Calculations with GFN1-xTB in tblite 0.8.0 were used to find at which share of Ga replaced by Al the volume per atom of Ga5InAs6 (P3m1) came to 22.65 Å³, within 0.08 Å³. The runs were restricted to the following settings: 0, 20, 60 and 80 %.

The first run, at 0 %, gave 24.19 Å³. At the outermost setting, the first run had returned a value above the target. The search continued on the one remaining side with 20 %, which gave 23.71 Å³. A linear estimate from the last two runs gave about 64 %, and the calculation was therefore made at 60 %, the nearest setting, yielding 22.94 Å³. From the last two runs, a linear estimate placed the target at roughly 75 %. The nearest setting available was 80 %, which gave 22.66 Å³. This met the tolerance, and the search stopped after four runs.